This section determines the strain along [110] under uniaxial stress at which SiC (zinc blende) attains a density of 3.201 g/cm³, within 0.005 g/cm³, using PBEsol calculations carried out in GPAW. Calculations are available at -2.4, -1.2, 0, +1.2 and +2.4 % and at no other settings.

The first run, at +1.2 %, gives 3.178 g/cm³.

So far the result is too low. It is known that stretching a crystal usually lowers its density, and this points the search toward −1.2 %. The value there is 3.230 g/cm³.

Fitting a straight line to the last two runs gives an estimate of about +0.1 % for the target. With 0 % as the nearest available setting, the result is 3.204 g/cm³.

Since this falls within the tolerance, the search is complete.